**Tuning the mean nearest-neighbour distance of BaSrNb2O6 (P4/mmm) by pressure**

For BaSrNb2O6 (P4/mmm), the mean nearest-neighbour distance depends on the pressure. Using r2SCAN in VASP 6.6.1, we search for the pressure that gives 2.157 Å, within 0.003 Å. Consider only 0, 5, 10 and 20 GPa, since runs at any other setting are not possible here.

At 0 GPa, the calculation yields 2.193 Å. With the value too high, the next setting is chosen on the side indicated by the fact that pressure usually brings the atoms closer together. This is 10 GPa, and the result is 2.158 Å. This meets the target of 2.157 Å within the tolerance. The search ends after two runs.